The workflow calculates the effective hole mass of 12 crystals that contain tellurium, one at a time. It stops when a result lies within 0.010 mₑ of 0.438 mₑ. The calculations use GLLB-SC in GPAW. Structure relaxation was done in a separate step with HSE06.

Earlier calculations provide the starting data. The table lists the minimum direct gap for each candidate.

| candidate | structure | minimum direct gap (eV) |
|---|---|---|
| SnPb5Te6 | C2/m | 1.046 |
| BeTe | zinc blende | 4.887 |
| PbTe | rock salt | 1.482 |
| CdTe | wurtzite | 1.374 |
| Mg5TeSe4 | I4/m | 3.578 |
| Ba5TeSe4 | I4/m | 3.825 |
| ZnTe | wurtzite | 1.894 |
| Mg2ZnCdTe4 | Cm | 2.454 |
| ZnTe | zinc blende | 1.866 |
| AlCuTe2 | I-42d | 2.420 |
| GaCuTe2 | I-42d | 0.949 |
| ZnTe | P6_422 | 0.738 |

For crystals that contain tellurium, earlier results show a trend. Where the minimum direct gap is larger, the effective hole mass is mostly larger. The choice of candidates follows this trend.

Candidate one is ZnTe (wurtzite). It yields 0.263 mₑ. The value falls short of the target. A crystal with a larger minimum direct gap is chosen next: Mg5TeSe4, at 3.578 eV. It gives 0.435 mₑ. This is the crystal the search was looking for. It was found after two runs.